Finding the pressure that gives HfTe2 (CdI2 type) a target volume per atom

At what pressure does the volume per atom of HfTe2 (CdI2 type) come to 30.266 Å³, within 0.080 Å³? To find out, we ran r2SCAN+D3(BJ) calculations in the unnamed code at several settings. Only the settings 0, 0.5, 1 and 1.5 GPa are available for runs, so the search is limited to these.

The first run, at 0 GPa, gives 30.815 Å³. Our current value is too high. Physics points the way here: pressure lowers the volume per atom. Following that, we moved to 0.5 GPa and obtained 30.221 Å³. That does it: 0.5 GPa gives 30.221 Å³, within the tolerance of the target, after two runs altogether.